Calculations with LDA in ABINIT were run on 12 crystals that contain indium, one at a time, to find one whose effective electron mass reached 0.13 mₑ within 0.02 mₑ.

Values of band gap from earlier calculations, one per candidate:

```
candidate          band gap (eV)
InAlN2 (Pmc2_1)            1.548
AlIn2AsP2 (I-4m2)          0.903
YScInN3 (P3m1)             1.083
GaIn2BiO6 (R3)             1.701
Al3InO6 (R3)               3.945
InBN2 (I-42d)              2.073
AlGa2In2N5 (R3m)           0.911
ScInN2 (I-42d)             1.991
YScIn2N4 (R-3m)            1.901
GaIn2P3 (Cm)               0.699
InP (zinc blende)          0.595
Al2GaInO6 (Cm)             2.717
```

For crystals that contain indium, earlier results showed band gap and effective electron mass rising together: where the band gap was larger, the effective electron mass was mostly larger as well. The candidates were chosen accordingly.

The search began with GaIn2BiO6. Result: 0.57 mₑ.

Too high, so a crystal with a smaller band gap was taken next: InP (band gap 0.595 eV). It gave 0.05 mₑ.

A linear estimate gave a band gap of about 0.765 eV for the target. Among the remaining crystals, GaIn2P3 (0.699 eV) came nearest. It gave 0.07 mₑ.

Too low, so a crystal with a larger band gap was taken next: AlGa2In2N5 (band gap 0.911 eV). It gave 0.26 mₑ.

From a straight line through the last two points, the target lay at a band gap of about 0.766 eV. AlIn2AsP2, at 0.903 eV, was the closest match left, and it gave 0.08 mₑ.

Stopped the search after five runs. The results and the search rule placed the band gap of the wanted crystal between 0.903 eV and 0.911 eV. No remaining candidate had a band gap in that range. The closest was AlIn2AsP2, with 0.08 mₑ.